### Which biaxial strain in the (111) plane gives Mo (bcc) the mean nearest-neighbour distance I want

At which biaxial strain in the (111) plane does the mean nearest-neighbour distance of Mo (bcc) reach 2.711 Å, within 0.002 Å? I answered this with spline MEAM calculations in LAMMPS. The only settings available for runs are -2.25, -1.5, -0.75 and 0 %.

The first run, at 0 %, gives 2.743 Å. The result so far is too high. Since stretching a crystal usually moves its atoms apart, I moved to −0.75 %, which gives 2.727 Å. By a straight line through the two latest results the target lies at about −1.50 %. At −1.5 %, the closest available, I get 2.711 Å. This meets the target of 2.711 Å within the tolerance, and I stopped after three runs.